For Cs2SnPbI6 (P4/m), the biaxial strain in the (001) plane is adjusted until the calculated minimum direct gap lies within 0.01 eV of 0.67 eV. All runs use PBE in CP2K. All calculations use structures previously relaxed with PBEsol. Runs can be performed at -3, -2, -1 and 0 %, and at no other setting.

At -2 % the calculation yields 0.60 eV. The value is below the target. To find which way the setting must move, a second run is made at -3 %, which gives 0.51 eV.

The linear estimate based on the last two runs is -1.2 %. At -1 %, the nearest setting available, the result is 0.67 eV. The deviation from 0.67 eV is within the tolerance. The search is complete after three runs.